This search targets an estimated Vickers hardness of 15.8 GPa (within 0.5 GPa) among 11 crystals of space group P3m1. I calculate candidates one by one with PET-OMAD-S+D3(BJ) in UPET.

I start from the bulk modulus values of the candidates, known from earlier calculations and collected in the following table.

| candidate | bulk modulus (GPa) |
|---|---|
| AlGaIn4N6 | 152.07 |
| Si4SnC5 | 199.36 |
| In2AsP | 64.08 |
| Al2AsP | 82.93 |
| AlGeP | 79.87 |
| AlIn2P3 | 74.47 |
| Al3In5P4N4 | 101.02 |
| AlIn2As3 | 62.95 |
| AlGaIn4As6 | 62.89 |
| AlGaIn4P6 | 73.66 |
| Ga3AlN4 | 192.78 |

Since earlier results for crystals of space group P3m1 mostly pair a higher bulk modulus with a higher estimated Vickers hardness, I use the bulk modulus to pick which candidate to try.

A first calculation for AlIn2P3 yields 5.0 GPa. The value lies below the target, so I select AlGaIn4N6, with a higher bulk modulus of 152.07 GPa. I find 9.0 GPa. The result falls short of the target. I therefore choose Si4SnC5, whose bulk modulus is higher at 199.36 GPa, and obtain 22.5 GPa. Too high. A crystal with a lower bulk modulus comes next, namely Ga3AlN4 at 192.78 GPa, which gives 15.6 GPa. The value agrees with 15.8 GPa within the tolerance, so this crystal is the answer to the search.